The question is which of 11 crystals of space group Pmm2 reaches a Debye temperature of 215.42 K, to within 20.00 K. Each candidate is calculated separately with MACE-MPA-0, using MACE 0.3.16.

From earlier calculations, the mean nearest-neighbour distance of every candidate is already known:

```json
[
  {"candidate": "ZrMoS2", "mean nearest-neighbour distance (Å)": 2.5306},
  {"candidate": "CoNiRu", "mean nearest-neighbour distance (Å)": 2.4709},
  {"candidate": "SrHgPI", "mean nearest-neighbour distance (Å)": 2.8374},
  {"candidate": "ZrHf2NbN4", "mean nearest-neighbour distance (Å)": 2.2255},
  {"candidate": "TiVSi2", "mean nearest-neighbour distance (Å)": 2.5468},
  {"candidate": "CsRb5Au2Ge8", "mean nearest-neighbour distance (Å)": 2.9409},
  {"candidate": "TaCrN2", "mean nearest-neighbour distance (Å)": 2.1204},
  {"candidate": "Ni6Sn2BiSb", "mean nearest-neighbour distance (Å)": 2.5203},
  {"candidate": "Ta3Co5Rh2Ru2", "mean nearest-neighbour distance (Å)": 2.6486},
  {"candidate": "ScInN2", "mean nearest-neighbour distance (Å)": 2.2723},
  {"candidate": "PtIrRuW", "mean nearest-neighbour distance (Å)": 2.7179}
]
```

To decide which candidate to try, we use what is known about crystals of space group Pmm2. Earlier results show that those with a larger mean nearest-neighbour distance mostly have a lower Debye temperature.

First, ScInN2 is calculated. The result is a Debye temperature of 581.76 K. This is too high, so the next candidate should have a larger mean nearest-neighbour distance. We take SrHgPI, whose mean nearest-neighbour distance is 2.8374 Å. It gives 154.70 K. From the last two results, a straight line points to a mean nearest-neighbour distance near 2.7571 Å. PtIrRuW is nearest among those left, with 2.7179 Å, and gives 386.32 K. No crystal was found. To see why the search stops, compare two facts. First, the results so far and the search rule require a mean nearest-neighbour distance between 2.7179 Å and 2.8374 Å. Second, none of the candidates not yet tried lies in that range. The result nearest to the range was 154.70 K, for SrHgPI.